Finding the pressure at which HfAlPd2 (Heusler) has the wanted volume per atom

Using r2SCAN in GPAW 26.7.0, we search for the pressure that brings the volume per atom of HfAlPd2 (Heusler) to 16.364 Å³, accepting any result within 0.060 Å³. The calculations can be done at 0, 4, 8 and 16 GPa and at no other settings.

The search begins at 8 GPa, with a result of 15.651 Å³. Our current value was too low. Physics helps here: pressure lowers the volume per atom. That fixes the side of the next setting, 4 GPa, and the run there gave 15.969 Å³. A linear estimate from the two most recent runs gives about -1.0 GPa. The nearest available setting is 0 GPa, which yields 16.326 Å³. That meets the target of 16.364 Å³ within the tolerance, which ends the search after three runs.